Using LDA in CP2K, runs at several settings of biaxial strain in the (001) plane are made until the volume per atom of Sn2P2O7 (P2_1/c) lies within 0.02 Å³ of 14.02 Å³. Runs can be done only at -1.5, -1, -0.5 and 0 %.

To begin, 0 % is tried, giving 14.37 Å³. Here the value is too high. It is known that stretching a crystal usually gives it more volume, so -1 % is chosen next. The run gives 14.14 Å³. A straight line through the last two runs reaches the target at about -1.52 %. The nearest available setting is -1.5 %, which gives 14.03 Å³. That result is close enough to the target of 14.02 Å³, and the search stops after three runs.